In this example we search 12 crystals that contain carbon for one with a volume per atom of 10.0 Å³, within 0.3 Å³. Each candidate's volume per atom is calculated in turn with PBEsol in VASP.

The table below lists the mean atomic mass of each candidate, which is already known.

\begin{tabular}{lrr}
\hline
candidate & structure & mean atomic mass (u) \\
\hline
InGe3C & Pm-3m & 68.9 \\
Pd3PbC & Pm-3m & 107.7 \\
TiC2 & Fddd & 24.0 \\
NbRu3C & Pm-3m & 81.6 \\
VWC2 & R-3m & 64.7 \\
Hf2C & I4/mcm & 123.0 \\
BH12C3N & R3m & 4.3 \\
Nb2AlC & P6\_3/mmc & 56.2 \\
PbC2 & I4/mmm & 77.1 \\
BH8C2N & P-1 & 4.7 \\
HfC & zinc blende & 95.3 \\
TiC & Cm & 29.9 \\
\hline
\end{tabular}

In earlier results for crystals that contain carbon, the mean atomic mass and the volume per atom mostly rise together, with a higher mean atomic mass going with a larger volume per atom. This tells us which candidate to pick.

1. The first candidate is NbRu3C. Its volume per atom comes out as 12.9 Å³.
2. Since the value is too high, we look for a lower mean atomic mass. Nb2AlC has 56.2 u, and its result is 14.3 Å³.
3. For Nb2AlC, the result moved away from the target, not towards it. The mean atomic mass clearly does not tell the whole story, so the search goes on. Since the value is too high, we look for a lower mean atomic mass. BH8C2N has 4.7 u, and its result is 8.6 Å³.
4. Using a linear estimate from the last two results, the target should lie at a mean atomic mass of about 17.3 u. The nearest candidate left is TiC2, at 24.0 u, which gives 8.4 Å³.
5. This time the rule of thumb fails: TiC2 is further from the target than before. So mean atomic mass is not all that counts, and we keep going. We are below the target, so we go to TiC, whose mean atomic mass is higher at 29.9 u. This gives 10.1 Å³.

This is within the tolerance, so this crystal is the one we were looking for.